We look for the strain along [100] under uniaxial stress that gives Si4GeSn3 (Cm) a mean nearest-neighbour distance of 2.497 Å, to within 0.001 Å, using r2SCAN in VASP. The setup allows runs at -2, -1, 0, +1 and +2 % and at no other settings.

First run at 0 %: 2.486 Å. The value so far is too low. Since stretching a crystal usually moves its atoms apart, the next run moves to +1 %, which gives 2.493 Å.

From the last two runs a straight line gives roughly +1.6 %. We take +2 % as the nearest setting. Result: 2.497 Å. That lies close enough to 2.497 Å, and the search ends after three runs.

All runs so far appear here in order:

| strain (%) | mean nearest-neighbour distance (Å) |
|---|---|
| 0 | 2.486 |
| 1 | 2.493 |
| 2 | 2.497 |